At which biaxial strain in the (001) plane does ZnAl2O4 (spinel) have a minimum direct gap of 4.585 eV, within 0.020 eV? The calculations below, done with r2SCAN in VASP 6.6.1, answer this. Settings other than -2.4, -1.2, 0, +1.2 and +2.4 % cannot be run.

Starting at −1.2 % gives 4.855 eV. Too high. One point does not tell which way to move, so the next run is at −2.4 % and gives 4.933 eV.

From a straight line through the last two points, the target falls at about +3.0 %. At +2.4 %, the nearest setting, the result is 4.589 eV. That is within the tolerance of the target, so the search ends here.